We searched for the biaxial strain in the (0001) plane that gave MnBi2Te2Se2 (R3m) a volume per atom of 29.00 Å³, within 0.05 Å³. The calculations used rev-vdW-DF2 in VASP. We could run the calculations at -2, -1, 0, +1 and +2 % and at no other settings.

First we tried 0 %. That gave 28.72 Å³.

Stretching a crystal usually gives it more volume. The value so far was too low, so this fixed the side to search. We ran +1 % and obtained 28.98 Å³.

That met the tolerance. The search was over after two runs.